Ta2O5 (Pbam): share of Ta replaced by Nb required for a target volume per atom

The question is at which share of Ta replaced by Nb the volume per atom of Ta2O5 (Pbam) reaches 17.749 Å³, within 0.006 Å³. Calculations with PBE in Quantum ESPRESSO answer it. Calculations are available only at 0, 25, 50, 75 and 100 %.

Starting at 0 %, the result is 17.822 Å³. The value from the first run, made at an extreme setting, exceeds the target. With the search thus confined to one side, 50 % follows and gives 17.746 Å³. The result meets the target of 17.749 Å³ within the tolerance, so the search stops here.